At which share of Cd replaced by Mg does the lattice parameter b of Cd3Se2S (Cmc2_1) reach 7.284 Å, within 0.005 Å? Calculations with LDA in SIESTA answer this. Only the settings 0, 33.3, 66.7, 83.3 and 100 % are available for calculation.

At 100 %, the calculation returns 7.177 Å. The search starts at an extreme setting, and the value there is too low. That leaves only one direction to go. Setting 83.3 % comes next and yields 7.187 Å. The direction is right, the distance not yet. At 66.7 %, the value is 7.202 Å. Still short of the target, we push on to 0 %, which returns 7.283 Å. This one is within the tolerance, and the search finishes.